The task is to find the strain along [0001] under uniaxial stress at which Ni3W2Si (P6_3/mmc) has a mean nearest-neighbour distance of 2.4582 Å. A deviation of 0.0009 Å is allowed. Each run is a calculation with SevenNet-l3i5, done in SevenNet. The allowed settings are -1.5, -1, -0.5 and 0 %. We cannot run a calculation at any other setting.

The first setting is 0 %. The value there is 2.4633 Å. We have a value that is too high. It is known that stretching a crystal usually moves its atoms apart. This points to −1 % as the next setting. That run gives 2.4519 Å. A linear estimate from the last two runs gives about −0.45 %. The nearest available setting is −0.5 %. There we get 2.4588 Å. This is within the tolerance, so the search ends.